At which strain along [100] under uniaxial stress does the density of HfO2 (Pca2_1) come to 10.44 g/cm³, within 0.01 g/cm³? We answer this with PBEsol runs in the unnamed code. The only settings we can calculate are 0, +0.8, +1.6 and +2.4 %.

Starting point 0 %. Result: 10.57 g/cm³.

The value so far is too high. Since stretching a crystal usually lowers its density, the next run moves to +0.8 %, which gives 10.53 g/cm³.

Drawing a straight line through the last two points puts the target near +2.60 %. At +2.4 %, the nearest option, we obtain 10.44 g/cm³.

This is within the tolerance, so the search stops here.